Among 13 films that contain cobalt, a crystal with a density of states near the Fermi level of 0.76 states/eV per atom, within 0.03 states/eV per atom, was sought by calculating the density of states near the Fermi level of one candidate after another with PBE in GPAW 26.7.0.

The mean nearest-neighbour distance of each candidate is known from earlier calculations and is listed in the following table.

| candidate | crystal structure | film | mean nearest-neighbour distance (Å) |
|---|---|---|---|
| CaCo2As2(101) | I4/mmm | 7.5 Å | 2.41 |
| AlCo(110) | CsCl type | 6.0 Å | 2.45 |
| CoNiSiGe(010) | Pmc2_1 | 17.7 Å | 2.30 |
| Co2CuPdSi4(010) | – | 12 Å, Pd at the surface | 2.31 |
| VCoCu(100) | I4mm | 7.5 Å | 2.39 |
| FeCo(010) | Cmmm | 16.2 Å | 2.44 |
| CoRh(10-10) | R-3m | 3.8 Å | 2.47 |
| VCoSi(100) | Pnma | 8.9 Å | 2.34 |
| CoSi2(11-20) | CdI2 type | 5.6 Å | 2.25 |
| CoNiW2(110) | Pmmm | 4.3 Å | 2.50 |
| AlFeCo2(110) | P4/mmm | 6.1 Å | 2.43 |
| FeCo4(001) | Immm | 12.6 Å | 2.43 |
| CaCo2P2(100) | I4/mmm | 7.7 Å | 2.29 |

The choice was guided by earlier results for films that contain cobalt, in which a larger mean nearest-neighbour distance usually accompanied a higher density of states near the Fermi level. The first candidate is Co2CuPdSi4(010), whose density of states near the Fermi level comes out as 0.42 states/eV per atom. The result lies below the target, and the search moves to a larger mean nearest-neighbour distance. For CaCo2As2(101) (2.41 Å) the calculation yields 0.62 states/eV per atom. From the last two results, a linear estimate points to a mean nearest-neighbour distance of about 2.48 Å. Among the crystals not yet calculated, CoRh(10-10) lies nearest, at 2.47 Å, and gives 1.61 states/eV per atom. This is too high, so a crystal with a smaller mean nearest-neighbour distance is taken next: AlFeCo2(110), with a mean nearest-neighbour distance of 2.43 Å. It gives 0.75 states/eV per atom. This crystal is therefore the one that was sought, and the search ended there.